Calculations with r2SCAN in GPAW 26.7.0 determine at which biaxial strain in the (001) plane the density of Si7Ge (P-43m) reaches 2.811 g/cm³, to within 0.008 g/cm³. Calculations are available only at -2.4, -1.2, 0, +1.2 and +2.4 %.

The first run, at 0 %, gives 2.723 g/cm³. It is known that stretching a crystal usually lowers its density. The value so far is too low, so the search continues with -1.2 %, which yields 2.765 g/cm³. A straight line through the two latest results meets the target near -2.5 %, so the next run uses -2.4 % and gives 2.810 g/cm³. Result: -2.4 %, giving 2.810 g/cm³, which meets the target after three runs.